This search looked for the biaxial strain in the (10-10) plane that brought the minimum optical phonon frequency of SiGe3 (R3m) to 62.02 cm⁻¹, with a tolerance of 0.50 cm⁻¹, using PBE in GPAW. Only the settings -3, -2, -1 and 0 % were available for the runs.

At -3 %, the first run gave 58.01 cm⁻¹. The first run sat at one end of the range of settings and fell short of the target. With settings left on one side only, -2 % was chosen next. It gave 62.11 cm⁻¹.

This value was accepted as within the tolerance, which ended the search. Interpolating between the runs, exactly 62.02 cm⁻¹ would have been reached at about -2.02 %.